The volume per atom of Nb2SnC (P6_3/mmc) should reach 14.38 Å³ within 0.08 Å³. The isotropic strain is varied to find the point. Method: PBEsol, program: the unnamed code. The choice is limited to -2.49, -1.89, 0 and +1.19 %. Runs at other settings are not possible.

The search starts at 0 %, which gives 15.54 Å³.

A stretched lattice has more volume per atom. The value so far is too high. So -2.49 % is tried next. It gives 14.41 Å³.

The target was 14.38 Å³. This result is within the tolerance. No further runs are needed.